# Finding the pressure that gives Ta3Ru5W2 (P2/m) a target change in volume per atom

Calculations with PBE in GPAW 26.7.0 are used to find out at which pressure the change in volume per atom of Ta3Ru5W2 (P2/m) equals -4.11 %, to within 0.20 %. No run can be made at settings other than 4, 8, 12 and 16 GPa.

A first run is made at 4 GPa. It gives -1.44 %. The first run used the setting at one end of the available range, and its result was too high. Only settings on one side of it remain, so the next run uses 8 GPa, which gives -2.78 %. The last two results define a straight line that reaches the target at about 12.0 GPa. Since the closest setting available is 12 GPa, the next run uses it and gives -4.03 %. This result is within the tolerance, so the search ends here.

The runs discussed so far appear below, listed in the order in which they were made.

| pressure (GPa) | change in volume (%) |
|---|---|
| 4 | -1.44 |
| 8 | -2.78 |
| 12 | -4.03 |